At which share of Sb replaced by Ge does the lattice parameter a of AlGa2InSb4 (Pmm2) come to 4.38 Å, within a tolerance of 0.01 Å? To answer this, a series of PBEsol calculations was run in the unnamed plane-wave code. Calculations are available only at 0, 6.25, 12.5 and 25 %, so the answer can be given only in terms of these settings.

The search begins at 0 %, where the calculation yields 4.40 Å. With the first run at one end of the range producing a value that was too high, only settings lying on one side were left to examine. Of these, 12.5 % came next, and the result was 4.33 Å. A straight line through the last two runs reaches the target at about 3.6 %. The nearest available setting is 6.25 %, which gives 4.38 Å. With this value inside the tolerance, the search is complete, having taken three runs in total.